## Cobalt-doped crystals that contain ruthenium: selection of a crystal with a given change in volume per atom

The aim is to identify which of 10 cobalt-doped crystals that contain ruthenium has a change in volume per atom of −1.126 %, within 0.030 %. The change in volume per atom is calculated for one candidate at a time with r2SCAN in the unnamed plane-wave code.

The table below lists the distance to the site's neighbours of the candidates, as determined in earlier calculations.

```
candidate      crystal structure                                                                defect  mean distance to neighbours (Å)
RuS2                        Pnnm                                            Co-doped, cell of 24 atoms                             2.33
Ti2Al2RhIrRu2               I4mm                                            Co-doped, cell of 32 atoms                             2.78
Ru                           fcc                                            Co-doped, cell of 27 atoms                             2.66
PtRu5                      P-6m2  Co-doped, +1.5% biaxial strain in the (0001) plane, cell of 24 atoms                             2.69
RuP4                         P-1                                            Co-doped, cell of 30 atoms                             2.34
Hf3Ru2                    P6_3/m                                            Co-doped, cell of 30 atoms                             2.24
BaRu2O6                    P-31m                                            Co-doped, cell of 27 atoms                             1.86
TiRu                   CsCl type                                            Co-doped, cell of 32 atoms                             2.64
Al4NiRu3                   Im-3m                                            Co-doped, cell of 32 atoms                             2.53
Ba2LaRuO6                    P-1                                            Co-doped, cell of 40 atoms                             1.88
```

Among cobalt-doped crystals that contain ruthenium, a larger distance to the site's neighbours has mostly been found together with a larger change in volume per atom in earlier results, and the search is guided accordingly.

Co-doped Ti2Al2RhIrRu2 was calculated first and yielded −0.804 %. To bring the value down, the search moved to a smaller distance to the site's neighbours: Co-doped Al4NiRu3, with 2.53 Å, gave −0.111 %. Against the expected trend, Co-doped Al4NiRu3 moved the value further from the target. Factors other than the distance to the site's neighbours therefore play a part, and the search goes on. As the last result is too high, Co-doped BaRu2O6, with a smaller distance to the site's neighbours (1.86 Å), was calculated next and gave −1.295 %. A linear estimate from the last two points places the target near a distance to the site's neighbours of 1.96 Å. The closest remaining candidate is Co-doped Ba2LaRuO6, at 1.88 Å, which yielded −1.436 %. The value obtained for Co-doped Ba2LaRuO6 runs counter to the rule of thumb, indicating that the distance to the site's neighbours is not all that matters. The search is therefore continued. To bring the value up, the next pick had a larger distance to the site's neighbours. It was Co-doped Hf3Ru2, whose distance to the site's neighbours was 2.24 Å, and the result was −1.124 %. The value falls within the tolerance, so the search was stopped at this crystal.